Using CHGNet 0.3.0 in the chgnet package, we look for the share of Sb replaced by Bi at which Sb2Te3 (single layer) reaches a lattice parameter b of 10.8956 Å, allowing a deviation of 0.0200 Å. The calculations can only be run at the following settings: 0, 25, 50, 75 and 100 %.

The first run, at 75 %, gives 11.0266 Å. The result is too high, but from one point we cannot yet see the direction. A second run at 50 % gives 11.0136 Å. The last step went the right way but not far enough, so the next run is at 25 %, further on. It gives 10.8979 Å. Since this lies within the tolerance, no further runs are needed. In total the search took three runs.